This search determines the pressure that brings the band gap of GaInO3 (C2/m) to 3.54 eV, within 0.02 eV. Calculations use HSE06@PBE and are performed in GPAW 26.7.0. The geometries are those obtained from an earlier relaxation with r2SCAN. Runs are available only at the following settings: 0, 4, 8 and 16 GPa.

Run 1, at 0 GPa: 3.10 eV. Run 1 was made at an extreme setting, and its result was too low. The search therefore continues on one side only, with 4 GPa. Result: 3.23 eV.

From a linear estimate the target lies at about 13.5 GPa. At 16 GPa, the nearest available setting, the value is 3.53 eV. This meets the target within the tolerance, which concludes the search.